# Finding the strain along [001] under uniaxial stress that gives SiGe5N8 (Pm) a target band gap

The question is which strain along [001] under uniaxial stress gives SiGe5N8 (Pm) a band gap of 2.518 eV, within 0.007 eV. Runs at several settings with PBEsol in Quantum ESPRESSO answer it. For reference, the available settings are -0.75, 0, +0.75 and +1.5 %, and no others.

Starting at 0 %, the calculation gives 2.498 eV.

With the value too low and only one point so far, we add a run at +1.5 %, which gives 2.408 eV.

The value moved away from the target. We therefore turn to -0.75 %, on the other side, which gives 2.532 eV.

The search stops here with no setting found. The target of 2.518 eV falls between the results for the neighbouring settings -0.75 % and 0 %, but both miss the tolerance. The closest result is 2.532 eV, for -0.75 %. Between them, a straight line reaches the target at about -0.44 %.